The minimum direct gap of TiMnO3 (R3c) is to be brought to 1.546 eV, within 0.006 eV. The required pressure is found by runs with r2SCAN, done in VASP 6.6.1. No settings other than 0, 2, 4 and 8 GPa can be used for the runs.

The starting point is 0 GPa. There, 1.669 eV is found. Too high a value was returned by the first run. That run had been made at an extreme setting. For this reason the remaining candidates all lie on one side, and 4 GPa is taken next. The result is 1.606 eV. The target is placed at about 7.8 GPa by a straight line through the last two runs. The run at 8 GPa, the nearest setting, gives 1.544 eV. This lies within the tolerance of the target. The search is finished after three runs.